For Si4Ge3Sn4C5 (Pm), the aim is a lattice parameter a of 6.34 Å, within 0.02 Å. The share of Sn replaced by Pb is varied, and each setting is calculated with PBEsol in the unnamed plane-wave code. Calculations are available only at 0, 25, 50, 75 and 100 %.

The first setting tried is 50 %. It gives 6.58 Å. This value is too high. One run does not show which way to move, so a second run is made at 100 %. It gives 6.69 Å. The last change took the value further from the target. The setting is moved to the other side, to 25 %. The result is 6.49 Å. The value moved toward the target but did not reach it. A run further along, at 0 %, gives 6.35 Å. With this value the target is reached within the tolerance. The search is complete.